Target: a transverse strain of -0.40 % for K2TaNbO6 (P4mm), within 0.05 %, reached by adjusting the strain along [100] under uniaxial stress. Method: PBE, in VASP 6.6.1. Calculations are available only at the following settings: -1.5, -0.75, +0.75 and +1.5 %.

A first calculation at -1.5 % returns 0.60 %. The present result is too high, and a crystal that is stretched in one direction usually shrinks across it. This points to -0.75 % as the next setting. There the value comes out at 0.27 %. From the last two results a linear estimate of +0.77 % follows. The nearest available setting to this is +0.75 %, which gives -0.23 %. The last two runs, joined by a straight line, point to roughly +1.26 %. The closest setting that can be used is +1.5 %, and it yields -0.43 %. The result lies close enough to the target of -0.40 %, and the search stops after four runs.

All runs of this procedure are summarised in the following table, in chronological order.

| strain (%) | transverse strain (%) |
|---|---|
| -1.5 | 0.60 |
| -0.75 | 0.27 |
| 0.75 | -0.23 |
| 1.5 | -0.43 |